**Setting strain along [010] under uniaxial stress to reach a chosen density in ZrNiPt2Ge4 (Pm)**

The density of ZrNiPt2Ge4 (Pm) is to be brought to 10.000 g/cm³, within 0.006 g/cm³, by adjusting the strain along [010] under uniaxial stress. All runs use PBE in CP2K. The runs were restricted to -2, -1, 0, +1 and +2 %, and no other settings can be evaluated.

Starting at -2 %, the value obtained is 10.028 g/cm³. At this stage the result is too high. It is known that stretching a crystal usually lowers its density. The search therefore moves to -1 %, where the value is 9.997 g/cm³. With this result inside the tolerance, the search stops. An interpolation between the runs places the exact value of 10.000 g/cm³ at approximately -1.10 %.